# Which biaxial strain in the (001) plane gives the wanted band gap for Si (diamond)

Target: a band gap of 1.04 eV for Si (diamond), within 0.02 eV. The setting to vary is the biaxial strain in the (001) plane. All runs use HSE06@PBE in GPAW. The crystal structures were relaxed beforehand with PBEsol. Only -3, -2, -1 and 0 % can be used. Other settings are not available for runs.

At 0 %, the first calculation gives 1.15 eV. No setting lies past the one used first. That first value was too high. The search can therefore move in one direction only. It moves to -2 %, which gives 0.90 eV. The last two runs suggest, on a straight line, a setting of about -0.9 %. The nearest available one is -1 %. At -1 %, the value is 1.03 eV. The result meets the target of 1.04 eV within the tolerance. The search stops after three runs.